Let's find which of 14 crystals of three elements reaches a band gap of 7.0 eV, within 0.1 eV. The band gap of each candidate comes from HSE06@PBE in GPAW, one at a time. Before these calculations, the crystal structures had already been relaxed with PBEsol.

What we already know for every candidate is the mean atomic mass, listed here.

| candidate | structure | mean atomic mass (u) |
|---|---|---|
| Li8ZrO6 | R-3 | 16 |
| Al4As3P | I-42m | 45 |
| RbTlBr4 | P2_1/c | 102 |
| AlGaO3 | Pnma | 29 |
| CdSnO3 | Cm | 56 |
| LiHSe | Pmc2_1 | 29 |
| Ag6ICl5 | Cmmm | 79 |
| Rb3LiI4 | Pm-3m | 96 |
| AlInO3 | R3m | 38 |
| Ag3Br2Cl | P-6m2 | 86 |
| BaCd3F8 | Pm-3m | 52 |
| Al5AsP4 | Imm2 | 33 |
| Mg4Ta2Se9 | P-3c1 | 78 |
| CaLiN | Pnma | 20 |

Earlier results for crystals of three elements show that those with a higher mean atomic mass mostly have a smaller band gap. That gives us a way to choose the next candidate.

1. The first candidate is Rb3LiI4, which gives 4.1 eV.
2. The result is below the target, so we pick a crystal with a lower mean atomic mass, namely Al4As3P at 45 u, and get 2.0 eV.
3. The rule of thumb doesn't hold for Al4As3P: the result got further from the target, so other things matter besides the mean atomic mass. We're under the target, so the next candidate should have a lower mean atomic mass. CaLiN has 20 u, and it comes out at 2.5 eV.
4. We're under the target, so the next candidate should have a lower mean atomic mass. Li8ZrO6 has 16 u, and it comes out at 7.0 eV.

This result falls within the tolerance, which makes this crystal the one being looked for.